Which biaxial strain in the (0001) plane gives ZnGeN2 (R-3m) a strain normal to the plane of -0.603 %? We accept any result within 0.100 %. To find out, we run PBEsol calculations in Quantum ESPRESSO. Only the following settings can be chosen for a run: -2.4, -1.2, +1.2 and +2.4 %.

The first run is at +2.4 %. It gives -1.073 %.

The current value is too low. Here the physics helps, since a crystal that is stretched in a plane usually gets thinner across it. The next setting is therefore -1.2 %. It gives 0.542 %.

From the last two runs, a linear estimate gives about +1.4 %. The nearest available setting is +1.2 %. It yields -0.538 %.

The result is close enough to the target of -0.603 %. We can stop the search now.